Among 15 crystals that contain gallium, a crystal with a formation energy of −0.6708 eV/atom is sought, with a tolerance of 0.0200 eV/atom. Each candidate is calculated in turn, using PBEsol in VASP 6.6.1.

The candidates are listed below together with their volume per atom. Each value is taken from earlier calculations.

```
candidate,structure,volume per atom (Å³)
AlGaAsP3,P3m1,21.68
YSc2AlGa4N8,I-4m2,12.75
GaIn3SbP3,Amm2,26.09
Nb2GaRh,Pmmm,15.51
GaIn6SbAs6,R3m,28.29
Ga2InSb2As,Cm,28.41
Al2GaIn3Sb3As3,Pm,28.52
ScGa2InN4,P-42m,13.03
Al2GaIn3P6,P3m1,22.81
GaInBSb3,Imm2,26.49
AlGaInSbN2,Cm,16.75
Mn4AlGaB4,Cmmm,8.89
GaIn3Sb2P2,Fmm2,28.25
Mn3GaC,Pm-3m,10.65
Ga2InAs3,P3m1,24.54
```

For crystals that contain gallium, earlier results link volume per atom and formation energy. Those with a larger volume per atom mostly have a higher formation energy. This relation guides the choice.

The first candidate is Ga2InAs3. Its formation energy comes out as −0.2486 eV/atom.

Since the result is too high, ScGa2InN4 is chosen next for its smaller volume per atom of 13.03 Å³. It yields −0.6832 eV/atom.

This crystal is therefore the one that was sought.